Search among crystals of space group P3m1 that contain carbon for a specified elastic constant C44

The aim of this search is to identify, among 10 crystals of space group P3m1 that contain carbon, one whose elastic constant C44 equals 81.87 GPa to within 3.00 GPa. Each candidate was calculated individually with MACE at the MACE-MPA-0 level.

The table below gives the volume per atom of each candidate, taken from earlier calculations.

```
candidate   volume per atom (Å³)
CrMoCN                     9.240
NbMoSiC                   13.017
NbVCN                     10.116
Ti2SnCN2                  11.011
NbGaGeC                   16.998
Si20Sn3C                  21.117
HfTa3C2O2                 11.570
SrHfCO                    18.384
Ti3W3C2N4                  9.954
NbSi3Ge2C2                14.477
```

The choice of the next candidate draws on earlier results for crystals of space group P3m1 that contain carbon, in which a larger volume per atom was mostly accompanied by a lower elastic constant C44.

1. Starting with Ti3W3C2N4, the calculated elastic constant C44 is 95.29 GPa.
2. As the result exceeds the target, we turned to Ti2SnCN2, whose volume per atom is larger (11.011 Å³). The calculated value is 47.96 GPa.
3. Joining the last two points by a straight line suggests a volume per atom of roughly 10.254 Å³. We therefore calculated NbVCN (10.116 Å³), the closest of those left, obtaining 79.59 GPa.

This crystal is therefore the one sought, and the search ends here.